### Finding the right maximum zone-centre phonon frequency without LO shift among crystals that contain carbon

Which of 10 crystals that contain carbon has a maximum zone-centre phonon frequency without LO shift of 1241.9 cm⁻¹, within 60.0 cm⁻¹? We calculate the maximum zone-centre phonon frequency without LO shift with WC in SIESTA, one candidate at a time.

Earlier calculations give the mean nearest-neighbour distance of each candidate. Here they are.

| candidate | structure | mean nearest-neighbour distance (Å) |
|---|---|---|
| CaCN2 | R-3m | 1.552 |
| CaIn2C2 | P2/m | 2.275 |
| Ta4GeC3 | P-43m | 2.147 |
| TaC | rock salt | 2.227 |
| Na6TeC | Pmmm | 2.650 |
| Na6SeC | Pmmm | 2.615 |
| LaZn3C2 | P6/mmm | 2.386 |
| SrC2 | P-1 | 1.777 |
| YZn3C2 | P6/mmm | 2.351 |
| Li2P2C | I4/mmm | 2.043 |

Earlier results give us a rule of thumb for crystals that contain carbon. When the mean nearest-neighbour distance is larger, the maximum zone-centre phonon frequency without LO shift is mostly lower. This guides which candidate we try. We start with CaIn2C2. The result is 698.0 cm⁻¹. The result is too low. We move to a smaller mean nearest-neighbour distance and take Li2P2C (2.043 Å). It gives 1210.2 cm⁻¹. So the search ends here, after two runs. This is the crystal we wanted.